Which share of C replaced by Si gives CN (Pnnm) a lattice parameter a of 4.57 Å, within 0.04 Å? This is determined with HSE06 in VASP. Runs are possible only at the following settings: 0, 25, 50, 75 and 100 %.

First run at 50 %: 4.42 Å.

This is too low, and one run does not show which way to go. A second run at 75 % gives 4.55 Å.

This meets the target within the tolerance. The search ends after two runs.